A target minimum direct gap among crystals that contain indium

I wanted to find which of 9 crystals that contain indium has a minimum direct gap of 2.24 eV, within 0.06 eV, calculating the minimum direct gap for one candidate at a time with PBEsol in VASP 6.6.1. For each candidate, the mean nearest-neighbour distance from earlier calculations is as follows.

| candidate | structure | mean nearest-neighbour distance (Å) |
|---|---|---|
| ScGa2In3As6 | Cm | 2.5256 |
| GaInB2N4 | P2/m | 1.5431 |
| In4CO4 | Cmc2_1 | 2.0853 |
| GaIn2N3 | I4/mmm | 2.1723 |
| Al2InSb3 | Imm2 | 2.6899 |
| Ca2In2O5 | C2/c | 2.1489 |
| Al4InBN6 | Cm | 1.7994 |
| Al5InSb6 | Pm | 2.6760 |
| Zn2InAgS4 | I-42m | 2.3724 |

I guide the choice by a trend seen in earlier results for crystals that contain indium: those with a larger mean nearest-neighbour distance mostly have a smaller minimum direct gap.

Starting candidate: Zn2InAgS4, result 0.99 eV. To bring the value up, I picked GaInB2N4, with a smaller mean nearest-neighbour distance (1.5431 Å), and got 2.22 eV. This is the crystal the search was meant to find, and no further candidates need checking.